# The maximum zone-centre phonon frequency without LO shift across crystals that contain arsenic: finding a match to a target

We have 11 crystals that contain arsenic and want one with a maximum zone-centre phonon frequency without LO shift of 360 cm⁻¹, give or take 9 cm⁻¹. The maximum zone-centre phonon frequency without LO shift is obtained from PET-OMat-S+D3(BJ) calculations in UPET 0.3.1, for one candidate after another.

Earlier calculations give the following values of volume per atom for the candidates.

| candidate | structure | volume per atom (Å³) |
|---|---|---|
| Al4AsP3 | P-4m2 | 20.852 |
| Ga4As3P | R3m | 22.231 |
| GeSnAs2 | R3m | 29.482 |
| In7Sb3As3P | P1 | 30.711 |
| SiPbAs2 | R3m | 28.524 |
| Al3AsP2 | Imm2 | 21.041 |
| AlInAs2 | P-4m2 | 25.452 |
| AlIn2As2P | I-4m2 | 25.492 |
| In6As5N | P31m | 25.918 |
| GaInAs2 | P3m1 | 25.777 |
| Al4As3P | P-43m | 22.104 |

We choose with a rule drawn from earlier results for crystals that contain arsenic: a larger volume per atom mostly means a lower maximum zone-centre phonon frequency without LO shift.

We start with Al3AsP2, whose maximum zone-centre phonon frequency without LO shift comes out as 441 cm⁻¹. The value exceeds the target, so we turn to a crystal with a larger volume per atom. For AlInAs2, at 25.452 Å³, the result is 348 cm⁻¹. Since this falls short, we choose a candidate with a smaller volume per atom, namely Ga4As3P (22.231 Å³). Its result is 356 cm⁻¹. Since the result lies within the tolerance, this is the crystal sought and no further candidates need checking.